This search aimed to find the biaxial strain in the (100) plane that brings the volume per atom of HfPtS4 (P2/m) to 20.6 Å³, within 0.1 Å³. All runs used rev-vdW-DF2 in Quantum ESPRESSO. The possible settings were -2.4, -1.2, 0, +1.2 and +2.4 %, and runs were restricted to these.

A first run was made at 0 % and gave 20.4 Å³.

Because stretching a crystal usually gives it more volume and the last result was too low, the next setting followed directly: +2.4 %. Its run gave 20.9 Å³.

A straight line through the last two runs reached the target at about +1.0 %. The nearest available setting was +1.2 %, which gave 20.6 Å³.

That result met the target of 20.6 Å³, and no further runs were made.